Calculations with PBEsol in VASP are used to determine the biaxial strain in the (0001) plane at which Mn4CdS5 (R-3m) has a density of 5.03 g/cm³, to within 0.01 g/cm³. No settings other than -0.75, 0, +0.75 and +1.5 % were considered in the runs.

Starting at 0 %, the result is 5.07 g/cm³. The current value is too high, and the physics offers a clear guide here: stretching a crystal usually lowers its density. Following this, the search turns to +0.75 %, where the value is 5.03 g/cm³. The value falls within the tolerance, and the search stops here, having used two runs.